### Screening crystals of space group C2 for a chosen value of effective hole mass

The task is to find which of 15 crystals of space group C2 has an effective hole mass of 2.5 mₑ, within 0.1 mₑ. The effective hole mass is calculated for one candidate at a time, with r2SCAN in GPAW. Earlier calculations provide the band gap for each of the candidates, which we collect in the table below.

<table>
<tr><th>candidate</th><th>band gap (eV)</th></tr>
<tr><td>Li2Ga2TeSe3</td><td>2.500</td></tr>
<tr><td>GeC3O8</td><td>5.109</td></tr>
<tr><td>ScAlSi2O7</td><td>5.150</td></tr>
<tr><td>ZnCu2SnSeS3</td><td>0.393</td></tr>
<tr><td>YInSi2O7</td><td>4.400</td></tr>
<tr><td>AlGa3Cd2Se8</td><td>2.058</td></tr>
<tr><td>Al2B3Sb5</td><td>0.901</td></tr>
<tr><td>ZnGa4CdSe8</td><td>1.952</td></tr>
<tr><td>Si5SnC6</td><td>1.758</td></tr>
<tr><td>LuYTa2O8</td><td>4.586</td></tr>
<tr><td>TiGeSn2Se4S4</td><td>1.347</td></tr>
<tr><td>Ge3Sn3N8</td><td>1.013</td></tr>
<tr><td>Sc3Al2InN6</td><td>1.740</td></tr>
<tr><td>AlGaCu2Se2S2</td><td>1.302</td></tr>
<tr><td>ZnIn4CdSe8</td><td>1.423</td></tr>
</table>

Within crystals of space group C2, those with a larger band gap have in earlier results mostly shown a larger effective hole mass, so the band gap serves as a guide when choosing among the candidates. The search starts with ZnIn4CdSe8, for which the result is 0.3 mₑ. Since the result is below the target, we turn to a crystal with a larger band gap, namely ScAlSi2O7 (5.150 eV). It gives 2.5 mₑ. We have therefore found the crystal in question and can stop here.